Worked exercise: setting the lattice parameter c of ScIn3O6 (R3) through the share of In replaced by Ga

Using PBEsol in CP2K 2026.2, we searched for the share of In replaced by Ga at which the lattice parameter c of ScIn3O6 (R3) equalled 13.8378 Å within 0.0400 Å. Runs could be carried out only at 0, 33.3, 66.7 and 100 %, so the search was restricted to these settings.

At 100 %, the first calculation gave 13.7089 Å.

With the first run at the end of the available range and its result too low, every remaining candidate lay on one side. We took 66.7 % next and obtained 13.8391 Å.

With the result inside the tolerance around the target of 13.8378 Å, the search finished after two runs.